The biaxial strain in the (001) plane at which BaPd2SbP (P4mm) reaches a target strain normal to the plane

We ask at which biaxial strain in the (001) plane the strain normal to the plane of BaPd2SbP (P4mm) reaches -1.8 %, within 0.4 %. We answer this with MACE-MPA-0 calculations in MACE. Calculations are available only at -2, -1, +1 and +2 %.

We start at +2 %. This gives -3.5 %. The result to date is too low. The next step follows from the fact that a crystal that is stretched in a plane usually gets thinner across it. Setting +1 % gives -1.8 %. It matches -1.8 % within the tolerance. The search ends after two runs.